Finding the right strain along [100] under uniaxial stress for a chosen transverse strain in La2MnSnO6 (C2/m)

At which strain along [100] under uniaxial stress does the transverse strain of La2MnSnO6 (C2/m) reach -0.603 %, to within 0.060 %? Calculations with PBEsol in Quantum ESPRESSO 7.5 can answer that. Not every setting is open to calculation. Runs can be carried out at -2, -1, +1 and +2 % only.

To begin with, a calculation at -2 % yields 0.607 %. It is well established that a crystal that is stretched in one direction usually shrinks across it. Given that the current value is too high, +1 % is the natural next choice, and it yields -0.298 %.

The last two points, joined by a straight line, suggest about +2.0 %. Taking the nearest setting, +2 %, the result is -0.566 %. This lands close enough to the target of -0.603 %, and the search stops there.

The table below lists every run described above, in the order in which it was made.

| strain (%) | transverse strain (%) |
|---|---|
| -2 | 0.607 |
| 1 | -0.298 |
| 2 | -0.566 |